### Screening crystals that contain indium by elastic constant C11

Target: an elastic constant C11 of 78 GPa, within 10 GPa. Candidates: 14 crystals that contain indium. Each is calculated in turn with SevenNet-l3i5 in SevenNet.

Earlier calculations give the mean nearest-neighbour distance of each candidate:

| candidate | structure | mean nearest-neighbour distance (Å) |
|---|---|---|
| HfIn2CdO6 | P-6m2 | 2.0929 |
| Sc2InN3 | P-3m1 | 2.2828 |
| ScZnInO4 | R3m | 2.0540 |
| In2GeSnO6 | R3 | 2.0265 |
| GaInSb2 | R3m | 2.7505 |
| Zr3Ti3In2C2 | P-4m2 | 2.3643 |
| AlGaInN3 | I4mm | 2.0276 |
| In3AsPN | P3m1 | 2.4068 |
| InN | rock salt | 2.3553 |
| MgHfInC | P-6m2 | 2.4845 |
| Ga2In2SbAs3 | R3m | 2.5841 |
| InCu3O2 | R-3m | 1.9457 |
| AlGaIn2S6 | P-6m2 | 2.4632 |
| AlInTe2 | R-3m | 2.9862 |

The choice is guided by earlier results for crystals that contain indium: where the mean nearest-neighbour distance is larger, the elastic constant C11 is mostly lower. First: GaInSb2. Result: 56 GPa. Below the target. Ga2In2SbAs3 has a smaller mean nearest-neighbour distance, 2.5841 Å, and gives 73 GPa. That matches 78 GPa within the tolerance. The search stops after two runs.